The aim here is to find the biaxial strain in the (11-20) plane at which MgAl2C2 (P-3m1) has a band gap of 2.368 eV to within 0.007 eV. We address this with HSE06 in VASP 6.6.1. The crystal structures had been relaxed with PBEsol before these calculations. Runs are available at -2.4, -1.6, -0.8 and 0 % and at no other settings.

Our first calculation was done at 0 %. It yields 2.517 eV.

Because the first run was already at a limit of the range and came out too high, the remaining choices all fall on one side. −0.8 % was next in line and produced 2.487 eV.

We are closer now but not there yet, so we went on to −2.4 % and found 2.371 eV.

That result lies within the tolerance, and no further runs were needed. The search took three runs in total.